For YV2BiO8 (I-4m2), we look for the biaxial strain in the (110) plane that brings the density to 5.170 g/cm³, allowing a tolerance of 0.008 g/cm³. Each run is a CHGNet 0.3.0 calculation in the chgnet package. We are restricted here to a fixed set of settings, namely -3, -1.5, 0, +1.5 and +3 %.

At 0 %, the first calculation yields 5.088 g/cm³. The result is too low. Physics helps with the next choice here: stretching a crystal usually lowers its density. Following this, we move to −1.5 %, which gives 5.133 g/cm³.

A straight line through the last two runs reaches the target at about −2.7 %. The nearest setting available is −3 %, which gives 5.172 g/cm³. This value is close enough to the target, so the search is finished.